A volume per atom of 18.94 Å³, within 0.09 Å³, is targeted for As4SeO (Pc) by varying the pressure. All runs were made in VASP 6.6.1 with r2SCAN+D3(BJ). The available settings are limited to 0, 1, 2, 3 and 4 GPa.

At 0 GPa, a value of 20.32 Å³ is obtained. The value so far is too high. Since pressure lowers the volume per atom, the next run uses 1 GPa, which gives 19.74 Å³. A linear estimate from the last two runs puts the target at about 2.4 GPa. The closest setting available, 2 GPa, was used and gives 19.29 Å³. From a straight line through the two most recent results, the target should be met near 2.8 GPa. The run was made at 3 GPa, the nearest possible setting, giving 18.91 Å³. With this, the tolerance is satisfied and the search was stopped.